Our aim is to find the strain along [0001] under uniaxial stress at which TiSi6C7 (R3m) has a minimum direct gap of 1.377 eV, within 0.005 eV. To this end we carry out a series of vdW-DF-C09 calculations in SIESTA. The crystal structures used here had been relaxed beforehand with PBEsol. The only settings at which we can run the calculation are -1.5, -0.75, 0, +0.75 and +1.5 %.

The first run, at -0.75 %, gives 1.429 eV.

We are above the target and need a second point to see which way to go. At +0.75 % the calculation gives 1.377 eV. Since this is within the tolerance of the target, the search ends at this point.